### The share of Si replaced by Sn at which SiC (zinc blende) reaches a chosen transverse speed of sound

The question was at which share of Si replaced by Sn the transverse speed of sound of SiC (zinc blende) comes to 3.697 km/s, within 0.100 km/s. I answered it by calculations with PET-OMAD-S in UPET. Please keep in mind that the runs are restricted to 0, 25, 50, 75 and 100 %.

A first run at 25 % gave a value of 5.667 km/s.

The result is too high, but a single run cannot indicate the direction. A second run at 75 % gave 3.746 km/s. As this is within the tolerance, no further runs were needed. The search took two runs in total.